Finding the right strain along [001] under uniaxial stress for a chosen uniaxial stress in TaNbO5 (Pm)

We look for the strain along [001] under uniaxial stress that gives TaNbO5 (Pm) a uniaxial stress of -1.91 GPa, within 0.30 GPa. Each run is a PBE calculation in VASP. Runs were possible at a fixed set of settings only. These were -3, -1.5, +1.5 and +3 %.

A first calculation at -3 % gives -3.78 GPa. The current value is too low. Here the physics helps, since more stretching needs more tensile stress. The next setting is therefore +1.5 %. It gives 1.18 GPa.

A linear estimate from the last two results points to about -1.3 %. We run the closest setting, -1.5 %, and get -1.90 GPa. That meets the target of -1.91 GPa. The answer is -1.5 %, with -1.90 GPa, found after three runs.